## Search over share of Sn replaced by Ge for a chosen lattice parameter c of Si5Sn3 (Cm)

At which share of Sn replaced by Ge does the lattice parameter c of Si5Sn3 (Cm) come to 6.7857 Å, within 0.0200 Å? This was determined from AM05 calculations in SIESTA. It should be kept in mind that calculations are possible at 0, 33.3, 66.7, 83.3 and 100 % and at no other settings.

At 66.7 %, a value of 6.9236 Å is obtained. The value is above the target. Since a single run does not show which way to go, a second one was made at 83.3 %, giving 6.8595 Å.

Moving in the same direction, a run at 100 % was made, since the last step did not go far enough. It yields 6.7947 Å. The result is close enough to the target of 6.7857 Å, and three runs were needed in total.